The task is to pick, from 13 crystals that contain gadolinium, a crystal whose volume per atom is 18.4 Å³, within 0.5 Å³. The volume per atom is computed with PBE+U in VASP, one candidate after another. Each candidate's mean atomic mass is known beforehand and shown below.

```
candidate               mean atomic mass (u)
GdNi6As4 (P-6m2)                       73.55
Gd5Al9Ga6 (R-3m)                       72.37
GdCrGe3 (P6_3/mmc)                     85.43
GdMn5P3 (Cmcm)                         58.32
Gd9Nb4As (P6_3/mmc)                   132.99
Li5GdO4 (Pmmn)                         25.59
Na3GdIn6Au2 (P6_3/mmc)                109.09
GdMg2Cd2Pt (P-62m)                    104.29
GdSiNO2 (P6_3/mcm)                     46.27
GdCo3Si2 (Imma)                        65.04
Li4Gd7Zn4Si10 (Cmmm)                   66.84
GdGaRh (Pnma)                         109.96
Rb2Gd2Ti3O10 (I4/mmm)                  46.41
```

Earlier results for crystals that contain gadolinium suggest that a higher mean atomic mass usually goes with a larger volume per atom, and we use that to guide the choice.

First up is GdMn5P3, and its volume per atom is 13.6 Å³. That is too low, so the next candidate should have a higher mean atomic mass: GdCrGe3, with 85.43 u. It gives 18.4 Å³. With this result the crystal counts as a match for 18.4 Å³, and no further candidates need to be checked.